Here we search 13 crystals of space group Pmmm for a Young's modulus of 115.86 GPa, to within 20.00 GPa. Each candidate is calculated in turn with HSE06, using the unnamed plane-wave code. For every candidate, earlier calculations provide the formation energy, listed below.

| candidate | formation energy (eV/atom) |
|---|---|
| NiCuPdSb | -0.25 |
| Al4CoNi2Ir | -0.75 |
| VNi4Mo | -0.04 |
| HfTa3C4 | -0.84 |
| Ta3MoC4 | -0.51 |
| ZrTa3C4 | -0.83 |
| Al4CoNi2Cu | -0.51 |
| NiCuPd4Sn2 | -0.49 |
| VPdPt | -0.50 |
| InNiCuPd | -0.30 |
| AlNiCuIr | -0.45 |
| NiCuPdSn | -0.32 |
| Al4CoNi2Rh | -0.78 |

The choice is guided by a trend seen earlier for crystals of space group Pmmm: those with a higher formation energy tend to have a lower Young's modulus.

The first candidate is NiCuPdSn, with a Young's modulus of 149.12 GPa. The result is above the target. Moving to a higher formation energy, we try NiCuPdSb (-0.25 eV/atom), which gives 115.01 GPa. This is the crystal we were looking for, found after two runs.